The question here is which of the 8 crystals of space group P2_1/c comes to an effective hole mass of 2.058 mₑ, to within 0.070 mₑ. Calculations are done one candidate at a time, with LDA in SIESTA.

Values of band gap from earlier calculations are listed for every candidate below.

| candidate | band gap (eV) |
|---|---|
| ZrHfO4 | 3.6 |
| SnSiO4 | 1.9 |
| SiSe2O6 | 4.1 |
| ZrTiO4 | 2.1 |
| YNbO4 | 2.1 |
| SiS2O6 | 5.1 |
| Sn3O4 | 1.8 |
| IrAs2 | 0.8 |

Earlier work on crystals of space group P2_1/c suggests that their band gaps and effective hole masses mostly rise together, a larger band gap going with a larger effective hole mass. That guided the selection here. Starting with SiSe2O6, the calculated effective hole mass is 2.946 mₑ. With the result too high, the next choice is ZrHfO4, which has a smaller band gap (3.6 eV). The calculation gives 2.048 mₑ. The result lies within the tolerance, which makes this the crystal being looked for.